**Finding the pressure that gives GaIn3Se2S2 (P3m1) the wanted mean nearest-neighbour distance**

The question for GaIn3Se2S2 (P3m1) is at which pressure its mean nearest-neighbour distance reaches 2.502 Å, within 0.003 Å. I am answering it with PBE+D3(BJ) calculations in the unnamed code. My runs are restricted to 0, 1.5, 3 and 6 GPa.

At 3 GPa I get 2.523 Å. The value so far was too high. Since pressure usually brings the atoms closer together, I moved to 6 GPa, on the side this points to, and obtained 2.500 Å. With that, the target of 2.502 Å is met within the tolerance, after two runs in total. To reach exactly 2.502 Å, the interpolated setting would be about 5.74 GPa.